The task is to find, among 9 crystals of space group Cmmm, a crystal with a formation energy of -1.6361 eV/atom, to within 0.1000 eV/atom. Each candidate is calculated separately with PBEsol in Quantum ESPRESSO.

Earlier calculations give the mean nearest-neighbour distance for every candidate. These values are collected in the following table.

```
candidate	mean nearest-neighbour distance (Å)
SrCaGa8	2.6825
YCo3Ni2	2.4392
MnZnCl2F2	2.2046
NbV3O8	1.9317
MgIn3	3.2070
ZrHf2SiO8	1.9201
AgMo	2.6323
Nb4CN3	2.1745
Si2GeSnO8	1.8246
```

Within crystals of space group Cmmm, earlier results show that the formation energy is mostly higher when the mean nearest-neighbour distance is larger. Candidates are chosen with this in mind.

The search begins with ZrHf2SiO8, which gives -3.2688 eV/atom.

The result falls short of the target. We pick a crystal with a larger mean nearest-neighbour distance, YCo3Ni2 at 2.4392 Å, and obtain -0.1380 eV/atom.

The last two results, joined by a straight line, point to a mean nearest-neighbour distance near 2.1908 Å. Running MnZnCl2F2, whose mean nearest-neighbour distance of 2.2046 Å is the nearest among those left, gives -1.6346 eV/atom.

This crystal meets the target of -1.6361 eV/atom, and the search stops here.